Dependence of the band gap of AlB5N6 (Cm) on biaxial strain in the (100) plane

The task is to locate the biaxial strain in the (100) plane for which the band gap of AlB5N6 (Cm) equals 4.336 eV, with a tolerance of 0.030 eV. All runs use PBEsol in SIESTA. The crystal structures were relaxed beforehand with LDA. Because the runs were restricted to -3.6, -2.4, -1.2 and 0 %, intermediate settings are not considered here.

Starting at 0 %, the calculation returns 4.456 eV. Because the opening run at the extreme end of the range already produced a value above the target, the search could move in one direction only. At -1.2 % the result was 4.346 eV. This lies within the tolerance, and the search ends.